The aim is to find, among 8 crystals that contain aluminium, a crystal whose minimum direct gap is 1.3 eV to within 0.1 eV. Candidates are calculated one after another using PBE+D3(BJ) in GPAW 26.7.0. Prior to these calculations, all structures were relaxed using PBE.

Each candidate is listed below together with its known mean atomic mass.

```
candidate    structure  mean atomic mass (u)
Al2Ga3InN6        P3m1                 38.50
AlBiO4          P3_121                 49.99
Al2Ga3As3P2       Imm2                 54.98
AlPO4           P3_121                 20.33
AlAsO4          P3_121                 27.65
AlSbO4          P3_121                 35.46
GaAlP2           P-4m2                 39.66
AlGa3Se6            Cm                 71.00
```

In earlier results for crystals that contain aluminium, the mean atomic mass and the minimum direct gap mostly move in opposite directions, so that a higher mean atomic mass tends to accompany a smaller minimum direct gap. This informs the choice of candidate.

1. The search starts with GaAlP2, and the result is 1.8 eV.
2. Being too high, the last result points to a higher mean atomic mass. AlBiO4, with 49.99 u, is calculated next and gives 1.3 eV.

This crystal therefore meets the requirement, and the search concludes after two runs.